## Required pressure for a given lattice parameter a of HfSi3C4 (P3m1)

I need the pressure at which HfSi3C4 (P3m1) has a lattice parameter a of 3.145 Å, with a tolerance of 0.005 Å. To find it I ran PET-OMAD-S calculations in UPET at several settings. Runs are available only at 0, 5, 10, 15 and 20 GPa.

The first run, at 0 GPa, gives 3.176 Å. Status: the value is too high. From physics, pressure usually shortens the lattice parameters. I therefore ran 10 GPa next, which returned 3.123 Å. The straight line through the last two results meets the target at about 5.8 GPa. At 5 GPa, the closest setting, the result is 3.148 Å. That is within tolerance, so I stopped there.